We searched for the biaxial strain in the (001) plane at which TaNbP2 (Imm2) had a mean nearest-neighbour distance of 2.519 Å, allowing a deviation of 0.001 Å. All runs used PBEsol in GPAW 26.7.0. We restricted ourselves to -1.6, -0.8, 0, +0.8 and +1.6 %, because no calculations could be carried out at any other setting.

Our first run was at 0 %. It gave 2.516 Å. We were too low at this stage. Since stretching a crystal usually moves its atoms apart, we moved to +0.8 %, on the side that should correct this. That run gave 2.519 Å. This was within the tolerance, so the search stopped here.